At which share of Cu replaced by Ni does the volume per atom of CuO (P4_2/mmc) come to 9.6 Å³, within 0.1 Å³? This was determined from PBEsol calculations in the unnamed plane-wave code. Calculations can be carried out at 0, 50, 75 and 100 % only.

The first run, at 0 %, gives 10.7 Å³.
The first run was made at an extreme of the available settings, and its result was too high. Only settings on one side therefore remain, so 75 % was tried next. This gave 9.9 Å³.
The last step went the right way but not far enough, so 100 % is tried next. It gives 9.6 Å³.
The target of 9.6 Å³ is thus met within tolerance, and the search stops here.